Finding a chosen maximum zone-centre phonon frequency without LO shift among crystals with the cubic perovskite structure

Using UPET with PET-MAD-S 1.6, candidates among 11 crystals with the cubic perovskite structure are calculated one by one until one has a maximum zone-centre phonon frequency without LO shift of 374.2 cm⁻¹, within 10.0 cm⁻¹. Earlier calculations give the volume per atom of each candidate:

| candidate | volume per atom (Å³) |
|---|---|
| LaAlO3 | 10.773 |
| NaMoC3 | 13.449 |
| AgHgH3 | 11.596 |
| SnPbO3 | 13.580 |
| NaTaO3 | 12.291 |
| NaMoSe3 | 24.812 |
| RbMgF3 | 13.344 |
| RbZnF3 | 13.822 |
| AgWO3 | 11.781 |
| KTaO3 | 12.741 |
| LiTaO3 | 12.143 |

Earlier results for crystals with the cubic perovskite structure show that those with a larger volume per atom mostly have a lower maximum zone-centre phonon frequency without LO shift. This guides the choice.

Beginning with RbMgF3 gives 409.0 cm⁻¹.

To bring the value down, SnPbO3 is chosen (volume per atom 13.580 Å³, larger). Result: 678.7 cm⁻¹.

The rule of thumb fails for SnPbO3: its result lies further off. The volume per atom is only a rough guide. Since the value is too high, a crystal with a larger volume per atom is chosen next. This is RbZnF3, with 13.822 Å³, and it gives 376.1 cm⁻¹.

Match found. The search ends with this crystal.